For Cu2O (Pn-3m), we search for the pressure that gives an effective hole mass of 0.30 mₑ, within 0.01 mₑ. Each run uses PBEsol in VASP 6.6.1. The workflow accepts only 0, 4, 8 and 16 GPa as settings, so the answer has to come from this list.

Our first run uses 8 GPa and returns 0.27 mₑ. The value is too low. With only one run we cannot tell the direction, so a second run at 4 GPa follows and gives 0.31 mₑ. This meets the target of 0.30 mₑ within the tolerance, which ends the search after two runs.